The goal was to identify which of 10 crystals that contain hafnium has a formation energy of -0.5198 eV/atom to within 0.0800 eV/atom. For this purpose, the formation energy was calculated with PBEsol in GPAW, one candidate after another. The candidates and their mean nearest-neighbour distance, taken from earlier calculations, are summarised in the following table.

```
candidate   structure  mean nearest-neighbour distance (Å)
Hf3NbN4         Pm-3m                                 2.24
HfMoC            P31m                                 2.16
HfSnS4            I-4                                 2.40
HfTiPb2O6       Fm-3m                                 2.14
Y4HfSi3O14       R-3m                                 1.91
Zr3Hf4Sn         Pmm2                                 3.08
ZrHfS4           Cmmm                                 2.50
ZrHf2TiSi4       Pmm2                                 2.67
CsRbHfI6        F-43m                                 3.10
Hf2TaC3        I4/mmm                                 2.25
```

Earlier results for crystals that contain hafnium link a larger mean nearest-neighbour distance to a higher formation energy in most cases, and this tendency served as a guide in choosing among them. For the first candidate, Hf2TaC3, we obtain a formation energy of -0.9084 eV/atom. This is below the target, so we turned to a crystal with a larger mean nearest-neighbour distance, namely HfSnS4 (2.40 Å), which gives -0.7413 eV/atom. A straight line through the last two results puts the target at a mean nearest-neighbour distance of about 2.60 Å. Of those left, ZrHf2TiSi4 comes nearest (2.67 Å), and it gives -0.5623 eV/atom. Its value matches the target of -0.5198 eV/atom within the tolerance, so this is the crystal that was sought.